At which biaxial strain in the (0001) plane does the in-plane stress of TiNbAlC (P-6m2) reach 1.7 GPa, within 0.4 GPa? Calculations with PBEsol in Quantum ESPRESSO answer this. Runs are possible only at -1, -0.5, +0.5 and +1 %.

At -0.5 %, the first calculation gives -1.9 GPa.

So far the value is too low. It is known that more stretching needs more tensile stress. This points to +0.5 % as the next setting. The result is 1.8 GPa. With 1.8 GPa at +0.5 %, the target of 1.7 GPa is met.